Using MACE and MACE-MPA-0, we search for the share of Cu replaced by Pd at which Cu3Ag (C2/m) reaches a lattice parameter c of 4.6959 Å within 0.0030 Å. Calculations are available only at the following settings: 0, 3.7, 5.56 and 8.33 %.

We begin at 3.7 % and obtain 4.6624 Å.
Because the result is too low and one run gives no direction, we add a run at 5.56 %, which yields 4.6802 Å.
A straight line through the last two runs reaches the target at about 7.2 %. The nearest available setting is 8.33 %, which gives 4.6964 Å.
We have reached the target of 4.6959 Å within the tolerance, so we stop.

For reference, all runs from this exercise are collected here in the order they were carried out.

```
share replaced (%),c (Å)
3.7,4.6624
5.56,4.6802
8.33,4.6964
```